The task is to find the biaxial strain in the plane normal to [001] at which the shortest interatomic distance of Sn (I4_1/amd) reaches 3.03 Å, within 0.01 Å. This is answered by calculations with PBE in the unnamed plane-wave code. A run may be performed at each of the settings -4.86, -1.82, -0.69, -0.45, 0, +0.64 and +1.04 %, but at no other setting.

A first run is made at 0 %. It gives 3.08 Å.

It is known that stretching a crystal usually moves its atoms apart. As the value so far is too high, the next setting lies on the side this indicates, and the run at −0.45 % gives 3.07 Å.

Drawing a straight line through the last two points puts the target near −2.25 %. The next run is therefore made at −1.82 %, the nearest available setting, and gives 3.03 Å.

The result agrees with the target of 3.03 Å within the tolerance, so the search is complete after three runs.